We determine, with PBEsol calculations in the unnamed plane-wave code, the strain along [001] under uniaxial stress that brings the volume per atom of BaSrZrSnO6 (F-43m) to 14.248 Å³ within 0.020 Å³. Calculations are available only at -1.5, 0, +1.5 and +3 %.

We start at 0 %, which gives 13.997 Å³. So far the value is too low. The next setting, +1.5 %, is chosen on the side indicated by the fact that stretching a crystal usually gives it more volume, and it gives 14.116 Å³. A straight line through the last two runs reaches the target at about +3.2 %. The nearest available setting is +3 %, which gives 14.237 Å³. With this result inside the tolerance, the search is complete after three runs.

Below, the runs described in this section are listed in the order of execution.

| strain (%) | volume per atom (Å³) |
|---|---|
| 0 | 13.997 |
| 1.5 | 14.116 |
| 3 | 14.237 |